## Crystals that contain thallium screened for a given mean nearest-neighbour distance

Calculations with SevenNet-l3i5 in SevenNet 0.13.0 were made, one candidate at a time, to find which of 13 crystals that contain thallium had a mean nearest-neighbour distance of 2.15 Å within 0.04 Å.

The candidates, with their mean atomic mass as already known:

| candidate | mean atomic mass (u) |
|---|---|
| TlBiTeSe (P4/mmm) | 155 |
| TlAgTe (Pnma) | 147 |
| TlPd6BBi (P-6) | 118 |
| LiTlFe2 (P6_3/mmc) | 81 |
| Tl2SnI6 (Fm-3m) | 143 |
| TlAgSe (Pnma) | 130 |
| TlBiS2 (R-3m) | 119 |
| Ba2Tl2CuO6 (I4/mmm) | 77 |
| KTlCl2 (P-3m1) | 79 |
| TlS (I4/mcm) | 118 |
| TlAgTe2 (I-4m2) | 142 |
| TlCu3O2 (R-3m) | 71 |
| TaTlPb2O6 (Fm-3m) | 90 |

Among crystals that contain thallium, earlier results had shown that the mean nearest-neighbour distance was mostly larger where the mean atomic mass was higher. The candidates were picked with this in mind.

The search began with Tl2SnI6, which gave 3.16 Å. The value was above the target. A lower mean atomic mass was needed, and TlCu3O2, at 71 u, gave 1.97 Å. Drawing a straight line through the last two results gave a mean atomic mass of about 82 u. LiTlFe2, at 81 u, was closest among those left and gave 2.55 Å. By a straight line through the last two points, the target lay at a mean atomic mass of about 74 u. Among the remaining candidates Ba2Tl2CuO6 was nearest (77 u) and gave 2.15 Å. That result was within the tolerance, and the search among the crystals ended with this one.